At which share of Si replaced by Pb does the lattice parameter a of Si3Ge4Sn (Amm2) come to 4.2078 Å, within 0.0200 Å? Calculations with PBE in GPAW 26.7.0 give the answer. Results can be looked up for the settings 0, 33.3, 66.7 and 100 %, but not for any intermediate setting.

The search begins with a run at 100 %. The result is 4.5015 Å. The first run was made at an extreme setting, and the result was above the target. Only one side of the range is left to try. With 66.7 % the value is 4.3375 Å.

A linear estimate from the last two runs puts the target near 40 %. We use the closest available setting, 33.3 %, and get 4.2018 Å. This is within tolerance: 4.2018 Å at 33.3 %. The search took three runs.

Here are all the runs from this section, in the order they were made.

| share replaced (%) | a (Å) |
|---|---|
| 100 | 4.5015 |
| 66.7 | 4.3375 |
| 33.3 | 4.2018 |